Using UPET 0.3.1 with PET-MAD-S 1.6, the mean nearest-neighbour distance is calculated for one candidate at a time, to find which of 9 crystals that contain selenium has a value of 2.3803 Å, within 0.0100 Å. The mean atomic mass of each candidate is already known and is listed in the table below.

| candidate | structure | mean atomic mass (u) |
|---|---|---|
| MgZnSe2 | Cm | 61.9 |
| Ca2InAgSe4 | I-42m | 77.3 |
| CuSeS | Pca2_1 | 58.2 |
| Zn2Hg2TeSe2S | P3m1 | 106.2 |
| Zn4PtTe4Se | P4mm | 104.6 |
| Al6Se7 | P2_1/m | 55.0 |
| TaNbTl6Se8 | P-43m | 133.2 |
| MgHgTeSe | P3m1 | 107.9 |
| Ge6Te3Se2S | C2/m | 84.0 |

For crystals that contain selenium, previous calculations suggest that a higher mean atomic mass usually goes together with a larger mean nearest-neighbour distance. The search made use of this trend.

The first calculation is for Ca2InAgSe4 and gives 2.6759 Å. The result lies above the target, so CuSeS is tried next, as its mean atomic mass is lower (58.2 u). It gives 2.2707 Å. A linear estimate points to a mean atomic mass of about 63.4 u. Among the remaining crystals, MgZnSe2 is closest (61.9 u). For it, 2.4865 Å is found. Since no untried candidate has a mean atomic mass between 58.2 u and 61.9 u, which is where the results and the search rule place the wanted crystal, the search ends without a result. MgZnSe2 came closest, with 2.4865 Å.